## Matching a target density within a set of crystals of space group I4_1/amd

The task is to find, among 9 crystals of space group I4_1/amd, a crystal with a density of 5.0 g/cm³, within 0.2 g/cm³. Each candidate is calculated in turn with LDA in VASP 6.6.1. Here are the candidates together with their known mean atomic mass.

| candidate | mean atomic mass (u) |
|---|---|
| As2Se | 76 |
| Pd | 106 |
| HfO2 | 70 |
| K | 39 |
| Ti | 48 |
| As2Te | 92 |
| Sn | 119 |
| Ge | 73 |
| Sr | 88 |

We let earlier results for crystals of space group I4_1/amd guide the choice. In those, the ones with a higher mean atomic mass mostly have a higher density.

For As2Te, the first candidate, we obtain 6.7 g/cm³. With the result above the target, the next choice is As2Se, which has a lower mean atomic mass of 76 u. Its result is 6.1 g/cm³. Linear estimate from the last two results: a mean atomic mass of about 47 u. The nearest remaining candidate is Ti, with 48 u, and it gives 5.0 g/cm³. That lies close enough to 5.0 g/cm³, so this is the crystal the search was meant to find.